Using MACE-MPA-0+D3(BJ) in MACE 0.3.16, we look for the biaxial strain in the (0001) plane that brings the strain normal to the plane of Al3GaO6 (R-3) to 1.071 %, within 0.100 %. Now, runs can be done at -2, -1, +1 and +2 %, but not at any other setting.

The first run is at +2 %, and it comes out at -1.015 %. What we have so far is too low. Physics helps here: a crystal that is stretched in a plane usually gets thinner across it. Following that, the next setting is +1 %, and it gives -0.511 %.

A straight line through the last two runs reaches the target at about -2.1 %. The nearest setting we can use is -2 %, and it gives 1.064 %. This lands close enough to 1.071 %, so we are done after three runs.